We want to know the isotropic strain for which the shortest interatomic distance of Cu2ZnSnS4 (I-4) comes to 2.32 Å within 0.01 Å. Calculations with LDA, carried out in the unnamed code, will tell us. Only 0, +1.5, +2.25 and +3 % are available as settings for the runs, and any answer must be chosen from among them.

As a starting point we take 0 %, and the result is 2.25 Å. Since the value is too low and stretching the lattice lengthens the bonds, there is no need to test settings on the other side. The next run, at +2.25 %, produces 2.30 Å. Fitting a straight line through the last two runs, we expect the target at about +3.15 %, so the next run is at +3 %, the nearest possible setting. It gives 2.32 Å. This result is within the tolerance, which completes the search.

The following table gathers the runs just described, keeping the order in which they were done.

<table>
<tr><th>strain (%)</th><th>shortest distance (Å)</th></tr>
<tr><td>0</td><td>2.25</td></tr>
<tr><td>2.25</td><td>2.30</td></tr>
<tr><td>3</td><td>2.32</td></tr>
</table>